# Finding the strain along [0001] under uniaxial stress that gives Al2O3 (R-3c) a chosen volume per atom

At which strain along [0001] under uniaxial stress does the volume per atom of Al2O3 (R-3c) reach 8.509 Å³, within 0.008 Å³? We answer this with PBEsol calculations in VASP. We can run the calculation only at -3, -2, -1 and 0 %.

At -3 %, the starting point, the calculation yields 8.410 Å³. The value so far is too low. Since stretching a crystal usually gives it more volume, the next run moves to -1 %, which gives 8.512 Å³. This lies within the tolerance, and the search ends after two runs.